The search covers 13 crystals of space group R3m, looking for a maximum zone-centre phonon frequency without LO shift of 467.0 cm⁻¹ within 20.0 cm⁻¹, and each candidate is calculated individually with PBE+D3(BJ) in VASP.

From earlier calculations, the mean nearest-neighbour distance of each candidate is already known:

| candidate | mean nearest-neighbour distance (Å) |
|---|---|
| VSbC2 | 1.9989 |
| GaTe | 2.5606 |
| MoS2 | 2.3987 |
| GaInSb2 | 2.7035 |
| GaS | 2.3405 |
| LiAlNCl | 2.1307 |
| MoSeS | 2.4439 |
| ScAsTe2Se | 2.7774 |
| GaSe | 2.4601 |
| Sb2Te2Se | 2.9528 |
| InSbS3 | 2.6353 |
| WMoSe2S2 | 2.4484 |
| PdSO | 2.1928 |

Among crystals of space group R3m, earlier results indicate that a larger mean nearest-neighbour distance usually goes with a lower maximum zone-centre phonon frequency without LO shift. That trend is used to guide the search.

First up is GaInSb2, with a result of 207.8 cm⁻¹. As the result lies below the target, the search continues with GaS, where the mean nearest-neighbour distance is smaller at 2.3405 Å, and obtains 359.4 cm⁻¹. A linear estimate from the last two results points to a mean nearest-neighbour distance of roughly 2.0829 Å. The nearest remaining crystal is LiAlNCl (2.1307 Å), and its result is 642.4 cm⁻¹. The last two results, joined by a straight line, suggest a mean nearest-neighbour distance of about 2.2607 Å. That makes PdSO the next choice, with 2.1928 Å, and it returns 448.0 cm⁻¹. This is the crystal we were looking for, so the search stops here.